**Search over pressure for a chosen lattice parameter b of H4C9N2O (C2/m)**

I want to know at which pressure the lattice parameter b of H4C9N2O (C2/m) reaches 15.74 Å, within 0.02 Å. I answer this with r2SCAN+D3(BJ) calculations in the unnamed code. The available runs cover 0, 1, 2 and 4 GPa and nothing in between.

The run at 0 GPa comes out at 15.96 Å. At this point the value was too high, and it is known that pressure usually shortens the lattice parameters. Following that, I tried 1 GPa, which gave 15.82 Å. A straight line through the last two runs reaches the target at about 1.6 GPa. The nearest setting available is 2 GPa, which gives 15.73 Å. This lies close enough to the target of 15.74 Å, and I stopped after three runs.